# Strain along [001] under uniaxial stress as a handle on the minimum direct gap of GeS (Pnma)

For GeS (Pnma), we want the strain along [001] under uniaxial stress that gives a minimum direct gap of 1.824 eV within 0.004 eV. Calculations with HSE06 in VASP 6.6.1 settle this. The structures used here come from an earlier relaxation with r2SCAN+rVV10. The set of possible settings is limited to -1.6, -0.8, 0, +0.8 and +1.6 %.

The first run, at 0 %, gives 1.776 eV.
The result lies too low. A single run shows no direction, so we add one at -1.6 %, giving 1.735 eV.
From the last two runs, a linear estimate places the target at about +1.87 %. At +1.6 %, the nearest available setting, we obtain 1.823 eV.
This meets the target of 1.824 eV within the tolerance, so no further runs are needed. In total the search took three runs.